### The band gap of crystals of three elements: selection of a crystal with the wanted value

Which of 9 crystals of three elements has a band gap of 1.47 eV, within 0.05 eV? Candidates are calculated one after another with PBE+D3(BJ) in CP2K. Structures relaxed beforehand with PBEsol were used.

For each candidate, the known mean atomic mass is given in the following table.

| candidate | mean atomic mass (u) |
|---|---|
| MgZn2O3 (R3) | 33.8 |
| GeSn3O8 (Pmmm) | 46.4 |
| LiGaS2 (P2_1) | 35.2 |
| Zn2SeS (R3m) | 60.4 |
| MgZnO2 (R3m) | 30.4 |
| CdSnO3 (R32) | 55.8 |
| Ga3AlAs4 (Cc) | 67.0 |
| InAlN2 (P3m1) | 42.5 |
| In5As3P2 (R3m) | 86.1 |

In choosing among the candidates, use is made of the observation that, for crystals of three elements, a higher mean atomic mass mostly goes with a smaller band gap. The first candidate is In5As3P2, with a band gap of 0.00 eV. Since the value is too low, GeSn3O8 is calculated next for its lower mean atomic mass of 46.4 u. The result is 0.62 eV. Too low. A lower mean atomic mass is chosen next, that of MgZnO2 (30.4 u), which yields 1.65 eV. A straight line through the last two results puts the target at a mean atomic mass of about 33.2 u. MgZn2O3 comes nearest among those left (33.8 u) and gives 1.45 eV. This crystal is therefore the one that was sought, and the search ends.